Matching a wanted density within crystals of space group P6_3/mmc that contain oxygen

I wanted to find, among 11 crystals of space group P6_3/mmc that contain oxygen, one with a density of 9.08 g/cm³ give or take 0.30 g/cm³. Each candidate was calculated in turn with PBE in VASP.

The mean atomic mass is already known for every candidate, as listed below.

| candidate | mean atomic mass (u) |
|---|---|
| SnO2 | 50.2 |
| BaReO3 | 74.3 |
| CO2 | 14.7 |
| SiO2 | 20.0 |
| AlBiO3 | 56.8 |
| AuPbO2 | 109.0 |
| LaAgO2 | 69.7 |
| GeO2 | 34.9 |
| AlCuO2 | 30.6 |
| GaBiO3 | 65.3 |
| GaInCu2O5 | 43.5 |

In earlier results for crystals of space group P6_3/mmc that contain oxygen, the ones with a higher mean atomic mass mostly had a higher density, which is what I used here.

The first run, on SiO2, gives 1.92 g/cm³.

To bring the value up, AuPbO2 is chosen for its higher mean atomic mass (109.0 u). Result: 9.50 g/cm³.

Since the value is too high, the next choice is BaReO3, whose mean atomic mass is lower at 74.3 u. The result is 7.90 g/cm³.

After three runs, I have to stop here without a match. Going by the results so far and the rule I used to choose candidates, the crystal I'm after should have a mean atomic mass between 74.3 u and 109.0 u, but none of the candidates I haven't tried yet falls in that range. The closest I got was 9.50 g/cm³ for AuPbO2.